The search covers 8 crystals that contain zirconium, looking for one with a maximum zone-centre phonon frequency without LO shift of 553.7 cm⁻¹, within 20.0 cm⁻¹. Each candidate is calculated separately with PET-OMat-S in UPET 0.3.1. Each candidate's volume per atom has been calculated before. The values are as follows.

| candidate | volume per atom (Å³) |
|---|---|
| ZrNbW2N4 (Pmm2) | 10.783 |
| ZrW3N4 (C2/m) | 10.856 |
| ZrTaAlC (P6_3mc) | 15.858 |
| Zr4As4C (I4/mmm) | 26.529 |
| ZrIn8 (I4/mmm) | 25.559 |
| Zr2SiC (R-3m) | 16.296 |
| Zr5C2N3 (P-6m2) | 12.892 |
| SrZrBi2 (R-3m) | 32.481 |

The search is guided by earlier results for crystals that contain zirconium, in which a larger volume per atom usually came with a lower maximum zone-centre phonon frequency without LO shift.

1. The search starts with ZrIn8, whose maximum zone-centre phonon frequency without LO shift turns out to be 121.5 cm⁻¹.
2. The result is too low. Aiming higher, we pick a candidate with a smaller volume per atom, namely ZrNbW2N4 with 10.783 Å³, and obtain 629.1 cm⁻¹.
3. A linear estimate from the last two results points to a volume per atom near 12.978 Å³. The closest remaining candidate is Zr5C2N3, with 12.892 Å³, and its result is 552.2 cm⁻¹.

The value lies within the tolerance, which makes this crystal the answer to the search.